This section determines, by PBEsol calculations in VASP, the share of Te replaced by Se that brings the mean nearest-neighbour distance of TaMoTe4 (single layer) to 2.7323 Å within 0.0090 Å. Runs can be performed at 0, 25, 50, 75 and 100 %, and at no other setting.

A first calculation at 25 % returns 2.6462 Å. The value is below the target. To find which way the setting must move, a second run is made at 75 %, which gives 2.5725 Å. Wrong direction. Next run at 0 %, on the opposite side: 2.7295 Å. With this result the target of 2.7323 Å is reached within the tolerance, and the search stops.